SnPb4Se2S3 (I4/mmm): pressure required for a specified density

This search looks for the pressure that brings the density of SnPb4Se2S3 (I4/mmm) to 8.05 g/cm³, to within 0.03 g/cm³, using PET-OMAD-S calculations in UPET 0.3.1. Calculations can be performed at 0, 1, 2 and 4 GPa only.

The search starts at 0 GPa, where the result is 7.55 g/cm³.

The result is too low, and because pressure raises the density, the search moves to 2 GPa. This run gives 7.82 g/cm³.

A straight line through the last two runs reaches the target at about 3.7 GPa. The nearest available setting is 4 GPa, which gives 8.06 g/cm³.

This value is close enough to the target, and the search stops here.

The following table records every run in the sequence in which it was carried out.

```
pressure (GPa)	density (g/cm³)
0	7.55
2	7.82
4	8.06
```